The question is at which pressure the mean nearest-neighbour distance of Sr2TaSnO6 (P4/mmm) reaches 2.1893 Å, to within 0.0008 Å. Calculations with MACE at the MACE-MPA-0 level are used to answer it. Calculations are, however, available only at 0, 1.5, 3 and 4.5 GPa, so the answer must be drawn from these settings alone.

At 4.5 GPa, the calculation yields 2.1783 Å.

Because pressure usually brings the atoms closer together, a value that is too low indicates which side of the range to explore. The next run, at 1.5 GPa, yields 2.1895 Å.

With the target met to within the tolerance, nothing further is required.